For MoTeSe (single layer), I searched for the biaxial strain in its plane that sets its work function to 4.77 eV, within 0.01 eV, using RPBE in VASP 6.6.1. Only the following settings could be computed: 0, +1.5, +3 and +4.5 %.

I began with 0 %, which gives 4.59 eV. Because I had started at an extreme setting and fallen short, there was only one direction left to go. I moved to +3 % and obtained 4.72 eV.

Fitting a straight line to the last two runs points to about +4.2 %. The nearest setting, +4.5 %, gives 4.77 eV. That is close enough to the target of 4.77 eV, so the search ends after three runs.